This part looks for the biaxial strain in the (100) plane that gives ZrSiO4 (I4_1/amd) a density of 4.45 g/cm³, within 0.01 g/cm³. All runs use rigid-ion Morse in LAMMPS 22 Jul 2025. We can only run the calculation at -1.5, 0, +1.5 and +3 %.

At 0 %, the first run gives 4.65 g/cm³.

The value so far is too high. Since stretching a crystal usually lowers its density, the next setting to try is +1.5 %, which gave 4.54 g/cm³.

Drawing a straight line through the last two results puts the target at about +2.7 %. We run at +3 %, the closest setting available, and get 4.45 g/cm³.

That is inside the tolerance for a target of 4.45 g/cm³, so we stop after three runs.